The task: find the biaxial strain in the (0001) plane at which Ni3IrSi8 (R-3m) has an in-plane stress of -5.93 GPa, give or take 0.60 GPa. Each trial is a PBE calculation run in VASP 6.6.1. Keep in mind that results can be obtained for -2.4, -1.2, +1.2 and +2.4 % only, so those are the settings we can check.

The first run, at +1.2 %, gives 3.39 GPa.

With the result too high, we use a piece of physics: more stretching needs more tensile stress. That puts the next setting at -2.4 %, and the calculation gives -6.00 GPa.

This is within the tolerance, so the search ends here.

For the record, interpolation between the runs puts exactly -5.93 GPa at roughly -2.37 %.